# Pressure required for a given change in volume per atom of AuSn (NiAs type)

For AuSn (NiAs type), the pressure is varied until the calculated change in volume per atom equals −2.10 % within 0.08 %. All runs use PBEsol in VASP. Calculations are available only at the following settings: 0.5, 1, 1.5 and 2 GPa.

At 1 GPa, the initial run gives −1.06 %. The result lies above the target. To establish the direction, a second run is carried out at 1.5 GPa, which yields −1.56 %. The linear estimate based on the last two runs is approximately 2.04 GPa. The closest setting that can be used is 2 GPa, and it yields −2.05 %. This satisfies the tolerance, and the search is concluded.

The table below lists each run described above, in the order performed.

| pressure (GPa) | change in volume (%) |
|---|---|
| 1 | −1.06 |
| 1.5 | −1.56 |
| 2 | −2.05 |